Using PBEsol in CP2K, we calculate the mean nearest-neighbour distance of 9 crystals of space group Pmmn one by one until we find a value within 0.0200 Å of 1.9274 Å.

Each candidate's mean atomic mass is known beforehand and appears in the table below.

\begin{tabular}{lr}
\hline
candidate & mean atomic mass (u) \\
\hline
HfNb3C4 & 63 \\
HfNb3Si4 & 71 \\
Cu3Ge & 66 \\
HfNb3Ge4 & 93 \\
SnPbTeS & 121 \\
NiSi & 43 \\
RuB2 & 41 \\
PtSi & 112 \\
TiNi2Ge & 59 \\
\hline
\end{tabular}

Among crystals of space group Pmmn, a higher mean atomic mass has mostly gone with a larger mean nearest-neighbour distance in earlier results, and this guides which candidate to try next. The first candidate is PtSi, and its mean nearest-neighbour distance comes out at 2.4373 Å. That is above the target, so the next candidate should have a lower mean atomic mass: HfNb3C4, whose mean atomic mass is 63 u. It gives 2.2359 Å. Since the value is too high, the next choice is RuB2, whose mean atomic mass of 41 u is lower. It yields 1.9348 Å. This crystal falls within the tolerance of the target, so the search ends with it.